Our target is an electronic permittivity of 4.03, with a tolerance of 0.10, somewhere among 9 crystals that contain hydrogen. We calculate the candidates one by one with LDA in Quantum ESPRESSO. All structures were first relaxed with PBEsol and then used as they were.

We start from the band gap of the candidates, taken from earlier calculations and collected in the table below.

```
candidate  structure  band gap (eV)
CsHF2         I4/mcm            6.3
BaH2        P6_3/mmc            1.5
CsKHCl          P4mm            2.6
KH         rock salt            3.1
BaH2        fluorite            0.9
CsKH2F4         I422            6.2
LiH        rock salt            2.6
CsH        rock salt            1.9
RbH        rock salt            2.5
```

Among crystals that contain hydrogen, a larger band gap has mostly gone with a lower electronic permittivity in earlier results, and the search uses this to choose the next candidate.

Our first calculation, for RbH, gives an electronic permittivity of 3.05. The target lies above this result, so the search continues with BaH2 (fluorite), which has a smaller band gap of 0.9 eV. It yields 4.05. This crystal therefore meets the target of 4.03, and the search is complete after two runs.